## Finding the pressure that gives CoPdRu2Si8 (R3m) the wanted lattice parameter c

This search looks for the pressure that brings the lattice parameter c of CoPdRu2Si8 (R3m) to 41.6520 Å, within 0.0300 Å, using PET-OMat-S in UPET 0.3.1. Runs are possible only at 0, 3, 6 and 9 GPa.

A first calculation at 0 GPa yields 41.8719 Å. Current result too high, and pressure usually shortens the lattice parameters, so the search moves to 6 GPa. Result: 41.4566 Å. The last two runs give a linear estimate of about 3.2 GPa. Nearest available: 3 GPa, with 41.6602 Å. Target reached within the tolerance after three runs, so no further runs are needed.